Worked example: the share of Li replaced by Na at which LiLuRhSb (F-43m) reaches a given lattice parameter c

At what share of Li replaced by Na does the lattice parameter c of LiLuRhSb (F-43m) reach 6.67 Å, to within 0.01 Å? We answer this with calculations using PBEsol in the unnamed code. Runs are available at 0, 33.3, 66.7 and 100 % only, so the answer must be sought among these settings.

Starting at 33.3 %, the result is 6.56 Å. The value is below the target. One run alone does not show the direction to move in, so we try 66.7 % next and obtain 6.62 Å.

Drawing a straight line through the two most recent results, we expect the target near 95 %. We therefore run at 100 %, the closest setting to hand, and obtain 6.67 Å. We are within the tolerance, so the search is complete.